We search for the share of Sc replaced by Al that brings the lattice parameter a of ScInN2 (P2/m) to 5.61 Å, with a tolerance of 0.01 Å. Each run uses PET-OMat-S in UPET. The calculations can be set up for the following settings and no others: 0, 33.3, 66.7 and 100 %.

We start at 100 % and obtain 5.47 Å. The first result, taken at an end of the range, was too low. This leaves only one direction open. Running with 33.3 % gives 5.59 Å. The last step went the right way but not far enough. The next run, at 0 %, gives 5.62 Å. This meets the target of 5.61 Å within the tolerance, and the search stops.